Search for a target density of states near the Fermi level among crystals that contain cerium

The search seeks, among 10 crystals that contain cerium, one with a density of states near the Fermi level of 3.303 states/eV per atom to within 0.080 states/eV per atom, calculating each candidate in turn with PBEsol in VASP.

From earlier calculations, the candidates have the following mean nearest-neighbour distances.

\begin{tabular}{lr}
\hline
candidate & mean nearest-neighbour distance (Å) \\
\hline
Ca3Ce3Sn2 (Pmmm) & 3.251 \\
CePt (Cmcm) & 2.919 \\
CeNi2Si2 (I4/mmm) & 2.456 \\
Ce2SbO2 (I4/mmm) & 2.526 \\
CeZn2 (P6/mmm) & 2.798 \\
CeAlSi (I4\_1md) & 2.661 \\
Ba2CeMoS6 (P4/mmm) & 2.646 \\
Ce3In (Cu3Au type) & 3.320 \\
CeZr (R-3m) & 3.202 \\
Li2CeP2 (P4/nmm) & 2.496 \\
\hline
\end{tabular}

For crystals that contain cerium, earlier results indicate that the density of states near the Fermi level mostly rises with the mean nearest-neighbour distance: a larger mean nearest-neighbour distance usually means a higher density of states near the Fermi level. This informs the selection.

CeAlSi is taken first and gives 2.002 states/eV per atom. Since the value is too low, CeZr follows, with its larger mean nearest-neighbour distance of 3.202 Å. The result is 2.331 states/eV per atom. Too low, so the search turns to a larger mean nearest-neighbour distance, choosing Ce3In (3.320 Å), which gives 3.292 states/eV per atom. This crystal is therefore the one sought, and the search ends.